Here's the question. At what pressure does the mean nearest-neighbour distance of Zr (bcc) reach 3.0911 Å, within 0.0009 Å? We answer it with EAM calculations in LAMMPS 22 Jul 2025. We can't pick any setting we like. We can run at 0, 0.5, 1 and 1.5 GPa, and only there.

We start at 1 GPa. That gives 3.0848 Å. So far the value is too low. We know that pressure usually brings the atoms closer together. So the next setting is 0 GPa. It gives 3.0968 Å. Draw a straight line through the last two runs. It hits the target at about 0.48 GPa. The nearest setting we can use is 0.5 GPa. There we get 3.0906 Å. Close enough to 3.0911 Å. We can stop.